## Searching crystals that contain nickel for a wanted minimum optical phonon frequency

Among 9 crystals that contain nickel, which one has a minimum optical phonon frequency close to 83.43 cm⁻¹? We accept anything within 3.00 cm⁻¹. Each run is an r2SCAN calculation in the unnamed plane-wave code.

We start from what earlier calculations give us. That is the bulk modulus of every candidate, listed below.

```
candidate,structure,bulk modulus (GPa)
NiO,P4_2/mmc,214.62
MnNi2Ge,Heusler,173.52
TaAlNiRu,P4mm,206.76
NiSe,P4_2/mmc,93.69
MnNiSn,P6_3/mmc,108.16
Al3CoNiRu,P4mm,194.09
CoNiSn2,P4/mmm,135.73
ZnNi2Ge,Heusler,175.93
Mg2Ni3B,R-3m,151.80
```

We can lean on earlier results for crystals that contain nickel. In those, the minimum optical phonon frequency is mostly higher where the bulk modulus is higher. So we pick candidates with that in mind. The search begins with ZnNi2Ge. Its minimum optical phonon frequency is 147.80 cm⁻¹. That is too high. So we want a crystal whose bulk modulus is lower. We take MnNiSn, with a bulk modulus of 108.16 GPa. It gives 82.89 cm⁻¹. This is close enough to 83.43 cm⁻¹. So this crystal is the one we wanted.